# A crystal with the wanted Debye temperature among crystals of four elements

The question was which of these 13 crystals of four elements has a Debye temperature of 288.8 K, give or take 7.0 K. I ran the candidates one by one with PBE+D3 in CP2K. Below is what earlier calculations give for the mean nearest-neighbour distance of each candidate.

\begin{tabular}{lr}
\hline
candidate & mean nearest-neighbour distance (Å) \\
\hline
Cd3Bi2S2Cl8 (C2/m) & 2.6289 \\
GaBSbAs (R3m) & 2.2417 \\
CaLi4Se2I2 (P4/mmm) & 2.6359 \\
Al3GaSb2As2 (Pm) & 2.5324 \\
SrLi4Se2I2 (P4/mmm) & 2.6822 \\
Li4ZnCdCl8 (F-43m) & 2.4262 \\
AlInBiAs (Pmm2) & 2.6354 \\
Cd5Hg2TeS6 (R3m) & 2.5724 \\
Hg3TeSeS (P3m1) & 2.6413 \\
NaLaPI (P4/mmm) & 3.0031 \\
CsRb3Br2Cl2 (I4/mmm) & 3.4681 \\
Al2Ga3Sb3P2 (Imm2) & 2.4756 \\
LiGaSeS (Cm) & 2.3066 \\
\hline
\end{tabular}

The choice follows a trend seen for crystals of four elements: where the mean nearest-neighbour distance is larger, the Debye temperature is mostly lower.

The first run was for Cd3Bi2S2Cl8. It gave a Debye temperature of 174.8 K. That falls short. A crystal with a smaller mean nearest-neighbour distance should help, so I ran GaBSbAs, whose mean nearest-neighbour distance is 2.2417 Å. It gave 384.7 K. The last two results, on a straight line, call for a mean nearest-neighbour distance near 2.4186 Å. Among the remaining crystals, Li4ZnCdCl8 is closest with 2.4262 Å. Its result was 249.7 K. From the last two results, a linear estimate suggests a mean nearest-neighbour distance of about 2.3728 Å. So I ran LiGaSeS, whose mean nearest-neighbour distance of 2.3066 Å is closest. That gave 264.9 K. I stopped the search after four runs. We were aiming at 288.8 K, and the crystal did not turn up. From the results and the search rule, its mean nearest-neighbour distance should be between 2.2417 Å and 2.3066 Å. There is no untried candidate in that range. The nearest result was for LiGaSeS, at 264.9 K.